At which pressure does the lattice parameter a of Ti (P6/mmm) come to 4.4991 Å, within 0.0070 Å? Calculations with PBE, performed in VASP, are used to answer this. Calculations are available only at the following settings: 0, 3, 6 and 12 GPa.

At 0 GPa, the initial run gives 4.5728 Å. The value so far is too high. Since pressure usually shortens the lattice parameters, the next run uses 3 GPa, which gives 4.5322 Å. Drawing a straight line through the two most recent results gives an estimate of about 5.4 GPa. At 6 GPa, the nearest setting available, the value is 4.4952 Å. This meets the tolerance, and the search is complete after three runs.